A target effective electron mass among crystals of two elements

This section seeks, among 8 crystals of two elements, one whose effective electron mass is 0.321 mₑ within 0.020 mₑ. Each candidate is calculated in turn with LDA in ABINIT 10.8.3. Prior to the calculations reported here, each structure was relaxed with r2SCAN. The table below lists the band gap of each candidate, taken from earlier calculations.

```
candidate,structure,band gap (eV)
RbN3,P4/mmm,3.60
TiO2,P6_222,3.36
GeC,zinc blende,1.61
SiC,zinc blende,1.33
SnO2,P6_222,1.88
SiO2,P6_222,5.48
SnC,zinc blende,0.82
K3Sb,Fm-3m,0.60
```

Within crystals of two elements, earlier results show that the effective electron mass is mostly larger where the band gap is larger. This tendency guides the selection.

For TiO2, the first candidate, the effective electron mass comes out as 1.153 mₑ.

Next comes K3Sb, chosen for its smaller band gap of 0.60 eV because the last result was too high, and it yields 0.093 mₑ.

From a straight line through the last two points, a band gap of about 1.19 eV should meet the target. The nearest candidate left is SiC, at 1.33 eV, giving 0.293 mₑ.

A straight line through the last two results puts the target at a band gap of about 1.43 eV. Of the candidates left, GeC comes nearest at 1.61 eV, and it gives 0.327 mₑ.

Since the result is close enough to the target of 0.321 mₑ, this is the crystal sought, found after four runs.